Searching crystals that contain sulfur for a given Fermi velocity

The task is to find, among 12 crystals that contain sulfur, a crystal whose Fermi velocity is 8.655 ×10⁵ m/s to within 0.300 ×10⁵ m/s. I run AM05 calculations in SIESTA 5.4.2 for one candidate after another. I start from the mean nearest-neighbour distance of each candidate, known from earlier calculations:

| candidate | structure | mean nearest-neighbour distance (Å) |
|---|---|---|
| LaS | rock salt | 2.92 |
| HgS | rock salt | 2.73 |
| Cu2SeS | P-6m2 | 2.49 |
| YS | rock salt | 2.73 |
| Al2TeS | P4/mmm | 2.76 |
| CdCuS2 | P3m1 | 2.33 |
| In2TeS | P4/mmm | 2.97 |
| MnZnSeS | R3m | 2.56 |
| TiS | WC type | 2.45 |
| LiInS | P4/mmm | 2.55 |
| SnS | WC type | 2.91 |
| Pt2SeS | P4/mmm | 2.56 |

Earlier results for crystals that contain sulfur show that those with a larger mean nearest-neighbour distance mostly have a higher Fermi velocity. I use this to guide my choice.

I begin the search with Cu2SeS and obtain a Fermi velocity of 4.658 ×10⁵ m/s.

To bring the value up, I go to a crystal with a larger mean nearest-neighbour distance: Al2TeS (2.76 Å). It gives 8.563 ×10⁵ m/s.

This crystal meets the requirement, so no further candidates need to be checked.